Which share of Pb replaced by Sn gives PbS (rock salt) a mean nearest-neighbour distance of 2.94 Å, within 0.01 Å? Runs with PBE in SIESTA settle the question. Calculations are available only at the following settings: 0, 25, 50, 75 and 100 %.

The first run, at 25 %, gives 3.00 Å. A second run is needed to find the direction, since the value is too high. At 75 % it gives 2.96 Å. The last two runs, joined by a straight line, meet the target at about 100 %. The run at 100 %, the nearest available, gives 2.94 Å. The result meets the target of 2.94 Å within the tolerance, so no further run is needed. The search took three runs.